The question here is at which isotropic strain the shortest interatomic distance of Pt (fcc) reaches 2.832 Å, within 0.004 Å. We answer it with r2SCAN calculations in the unnamed plane-wave code. The available settings are 0, +0.5, +1, +1.5, +2, +2.5 and +3 %, and no others can be run.

The first run, at 0 %, gives 2.787 Å.

We know that stretching the lattice lengthens the bonds. With the current value too low, that points toward +1.5 %, which comes out at 2.829 Å. The target of 2.832 Å is met within the tolerance, and the search ends here.